Question: which of 8 crystals with the zinc-blende structure has a maximum zone-centre phonon frequency without LO shift of 202.4 cm⁻¹, within 5.0 cm⁻¹? We calculate the maximum zone-centre phonon frequency without LO shift one candidate at a time, using revTPSS in VASP. Known values of mean atomic mass for the candidates:

```json
[
  {"candidate": "GePb", "mean atomic mass (u)": 139.91},
  {"candidate": "AlSb", "mean atomic mass (u)": 74.37},
  {"candidate": "InSb", "mean atomic mass (u)": 118.29},
  {"candidate": "PtGe", "mean atomic mass (u)": 133.86},
  {"candidate": "SiGe", "mean atomic mass (u)": 50.36},
  {"candidate": "GaAs", "mean atomic mass (u)": 72.32},
  {"candidate": "TiGe", "mean atomic mass (u)": 60.25},
  {"candidate": "InAs", "mean atomic mass (u)": 94.87}
]
```

The choice is guided by earlier results for crystals with the zinc-blende structure. They show that a higher mean atomic mass mostly comes with a lower maximum zone-centre phonon frequency without LO shift. We start with GePb. The result is 178.6 cm⁻¹. This is too low. So we pick a crystal with a lower mean atomic mass: InSb, at 118.29 u. It gives 170.9 cm⁻¹. The result for InSb does not follow the trend. The mean atomic mass is not the only thing that counts. Since the value is too low, we look for a lower mean atomic mass. InAs has 94.87 u. It gives 204.7 cm⁻¹. This is the crystal the search was after. It took three runs to find it.